Tuning the minimum direct gap of SnSe2 (CdI2 type) by isotropic strain

At which isotropic strain does the minimum direct gap of SnSe2 (CdI2 type) reach 0.35 eV, within 0.02 eV? We answer this with PBEsol calculations in the unnamed code. The calculations can be set up for the following settings and no others: 0, +1, +2 and +3 %.

A first run at 0 % returns 0.68 eV. The first result, taken at an end of the range, was too high. This leaves only one direction open. Running with +2 % gives 0.45 eV. A straight line through the last two runs reaches the target at about +2.9 %. The nearest available setting is +3 %, which gives 0.34 eV. This falls within the tolerance. The search is complete after three runs.